## Adjusting share of Si replaced by Sn to reach a target bulk modulus for Si (diamond)

This search looks for the share of Si replaced by Sn at which the bulk modulus of Si (diamond) equals 87.06 GPa within 3.00 GPa. Each run is a PBE calculation in VASP. Runs are possible at 0, 12.5, 50, 75 and 100 %, and at no settings outside this list.

Starting at 100 %, I get 35.59 GPa. Because the first run, at the end of the range, gave a value that was too low, I could only move in one direction. I chose 75 % and obtained 43.63 GPa. The last step went the right way but not far enough, so I run further on at 50 %. It gives 55.39 GPa. The change helped but not enough. Going on to 0 %, I get 88.90 GPa. The search is complete after four runs, as the result falls within the tolerance.